Among 8 crystals of two elements, the one with an electronic permittivity of 7.658, within 0.100, is sought. The electronic permittivity is calculated for one candidate at a time with r2SCAN in the unnamed plane-wave code.

The candidates are listed below together with their band gap, taken from earlier calculations.

```
candidate          band gap (eV)
ZnTe (wurtzite)             1.83
LiI (rock salt)             5.01
MgF2 (fluorite)             7.34
ThO2 (Pnma)                 4.02
ZnS (zinc blende)           2.70
LiO (P6_3/mmc)              2.83
SnO2 (Pbca)                 2.03
MgH2 (Pbcn)                 4.29
```

Among crystals of two elements, earlier results indicate that the electronic permittivity is mostly lower where the band gap is larger. This trend was used in selecting candidates.

For MgH2, the first candidate, the electronic permittivity is calculated to be 3.708.

This result is too low, so a crystal with a smaller band gap is taken next: SnO2, with a band gap of 2.03 eV. It gives 4.023.

As the value falls short of the target, a candidate with a smaller band gap is chosen, namely ZnTe (1.83 eV), which yields 7.654.

This is within the tolerance of the target, 7.658, and this crystal is therefore identified as the one sought. The search ended after three runs.